Screening crystals of space group Pm that contain sulfur for a desired density

Which of 10 crystals of space group Pm that contain sulfur has a density of 4.63 g/cm³, within 0.09 g/cm³? The density is calculated with AM05 in SIESTA, one candidate at a time. Known values of the mean atomic mass for the candidates are as follows.

| candidate | mean atomic mass (u) |
|---|---|
| Mg4Te2SeS | 57.9 |
| MgZn3Te2SeS | 73.3 |
| Mg3ZnTe2SeS | 63.1 |
| Zn4Te2SeS | 78.5 |
| Rb2Se2SN2O3 | 43.7 |
| ZnBe3SO3 | 21.6 |
| Mg2Zn2Te2SeS | 68.2 |
| Rb2S3N2O3 | 34.3 |
| ZnCd3S4 | 66.4 |
| ZnHg3TeSe2S | 123.1 |

Previous calculations on crystals of space group Pm that contain sulfur show a tendency for the density to be higher when the mean atomic mass is higher, and this informs the selection.

For the first candidate, Mg4Te2SeS, the density is found to be 3.28 g/cm³. Since the result is too low, Zn4Te2SeS is chosen next for its higher mean atomic mass of 78.5 u. The result is 5.20 g/cm³. A straight line through the last two results puts the target at a mean atomic mass of about 72.4 u. Of the candidates left, MgZn3Te2SeS comes nearest (73.3 u), and it gives 4.67 g/cm³. The crystal therefore meets the requirement, and the search stops after three runs.